**Search among crystals of space group P-4m2 by degree of spin polarisation near the Fermi level**

Calculations with LDA in VASP, done for one candidate at a time, are used to find which of 11 crystals of space group P-4m2 has a degree of spin polarisation near the Fermi level of 25 %, within 2 %. Listed below is the volume per atom for each candidate, as found in earlier calculations.

\begin{tabular}{lr}
\hline
candidate & volume per atom (Å³) \\
\hline
TiNbO4 & 9.73 \\
FeNi3Pt4 & 12.75 \\
Co3Ni3Pt2 & 11.35 \\
CoNi3PdPt3 & 12.51 \\
TiTaO4 & 9.77 \\
FePd3Pt4 & 14.19 \\
HfVO4 & 9.66 \\
FeCoNi3Pt3 & 12.15 \\
RbInCuN2 & 18.64 \\
La2CoAuSb4 & 24.01 \\
RbYCuN2 & 19.76 \\
\hline
\end{tabular}

Among crystals of space group P-4m2, a larger volume per atom has mostly gone with a lower degree of spin polarisation near the Fermi level in earlier results, and the search uses this as a guide.

The first candidate is FeCoNi3Pt3, with a degree of spin polarisation near the Fermi level of 56 %. The next candidate, RbInCuN2, has a larger volume per atom (18.64 Å³), as the last result was too high. It gives 10 %. For FeNi3Pt4, chosen for its smaller volume per atom of 12.75 Å³ after a result that was too low, the calculation gives 25 %. The target of 25 % is met within the tolerance by this crystal, and no further candidates are needed.